# Identifying a crystal with a prescribed density of states near the Fermi level among films with (001) faces that contain niobium

To find a crystal among 16 films with (001) faces that contain niobium whose density of states near the Fermi level equals 1.207 states/eV per atom within 0.030 states/eV per atom, we calculated the density of states near the Fermi level candidate by candidate using PBEsol in the unnamed plane-wave code. The candidates and their mean nearest-neighbour distance, taken from earlier calculations, are summarised in the following table.

| candidate | crystal structure | film | mean nearest-neighbour distance (Å) |
|---|---|---|---|
| NbVSe4(001) | P2_1/c | 11.5 Å | 2.396 |
| NbMnSi2(001) | P2_1 | 9.5 Å | 2.375 |
| NbWMo(001) | – | 10 Å, Mo at the surface | 2.697 |
| Ti2NbC3(001) | – | 13 Å, Nb at the surface | 2.084 |
| Ta4NbC4(001) | I4/m | 4.4 Å | 2.141 |
| NbWSi(001) | – | 10 Å, Si at the surface | 2.610 |
| Ti2Ta2NbSi2Ge2(001) | – | 13 Å, Ti at the surface | 2.605 |
| Ta2NbV2Si2Ge2(001) | – | 13 Å, V at the surface | 2.587 |
| Zr3Hf4NbSi8(001) | – | 12 Å, Nb at the surface | 2.536 |
| NbNi4P2(001) | P4_2/mnm | 3.5 Å | 2.290 |
| Nb2W(001) | I4/mmm | 9.7 Å | 2.731 |
| NbPSe(001) | Immm | 18.6 Å | 2.506 |
| NbPt8(001) | I4/mmm | 7.8 Å | 2.685 |
| Nb2VSi6(001) | C222 | 13.0 Å | 2.519 |
| Nb(001) | bcc | 11.4 Å | 2.769 |
| Nb2Mo3(001) | C2/m | 13.7 Å | 2.649 |

Among films with (001) faces that contain niobium, earlier results indicate that a larger mean nearest-neighbour distance is mostly accompanied by a higher density of states near the Fermi level. This relation was used to select the next candidate. The search started with Zr3Hf4NbSi8(001), whose density of states near the Fermi level comes out as 0.505 states/eV per atom. This is below the target, so we turned to a crystal with a larger mean nearest-neighbour distance, namely Nb(001) (2.769 Å), which gives 1.200 states/eV per atom. Its value matches the target of 1.207 states/eV per atom within the tolerance, so this is the crystal that was sought.